### Pressure as a means of setting the density of Al2GaBN4 (P3m1)

Using MACE 0.3.16 with MACE-MPA-0, we determine the pressure at which the density of Al2GaBN4 (P3m1) comes to 4.121 g/cm³, allowing a tolerance of 0.010 g/cm³. Runs are limited to 0, 3, 6, 9 and 12 GPa, and no intermediate settings are available.

We begin at 0 GPa, which gives 4.056 g/cm³. So far the value is too low. It is known that pressure raises the density. The search therefore moves to 3 GPa, which gives 4.117 g/cm³. With this, the target of 4.121 g/cm³ is met within the tolerance, and the search stops here.